Which of 12 crystals that contain bismuth has a formation energy of -1.7465 eV/atom, within 0.0800 eV/atom? To find out, the formation energy is calculated with PBE in the unnamed code, one candidate at a time. The table below lists the mean atomic mass of each candidate, which is already known.

| candidate | structure | mean atomic mass (u) |
|---|---|---|
| NaBiO2 | P4mm | 65.99 |
| BaNaZrBiO6 | F-43m | 55.65 |
| Ba5SrGaBiO2 | Pmm2 | 108.50 |
| LaInBi | I4_1md | 154.24 |
| ScBiO3 | R3m | 60.39 |
| PbBi | P4/mmm | 208.09 |
| Ba6GaBiO2 | P4/mmm | 113.47 |
| Al5BiSb4 | I-4m2 | 83.09 |
| GeBi2Te2S2 | Imm2 | 115.70 |
| HfPdBi | I4mm | 164.63 |
| AlGaBi2O6 | R3 | 61.07 |
| GeBi2Te3Se | Imm2 | 136.05 |

In earlier calculations on crystals that contain bismuth, a higher mean atomic mass has mostly been accompanied by a higher formation energy, which gives the search a sensible direction.

First in line is Ba6GaBiO2, with a calculated formation energy of -1.3456 eV/atom. The value lies above the target. A lower mean atomic mass is needed, and Ba5SrGaBiO2, with 108.50 u, gives -1.3485 eV/atom. Being too high, the result points towards a lower mean atomic mass, so Al5BiSb4 is tried next. Its mean atomic mass is 83.09 u, and it yields -0.1226 eV/atom. The result for Al5BiSb4 does not follow the rule of thumb and ends up further from the target. Clearly the mean atomic mass is not everything, and the search proceeds. Since the value is above the target, the search moves to a crystal with a lower mean atomic mass, namely BaNaZrBiO6 (55.65 u), which gives -2.1663 eV/atom. A linear estimate places the target at a mean atomic mass of around 61.29 u, so the next candidate is AlGaBi2O6, whose mean atomic mass is 61.07 u. It gives -1.7473 eV/atom. With that, the target of -1.7465 eV/atom is met within the tolerance, and the search has found its crystal after five runs.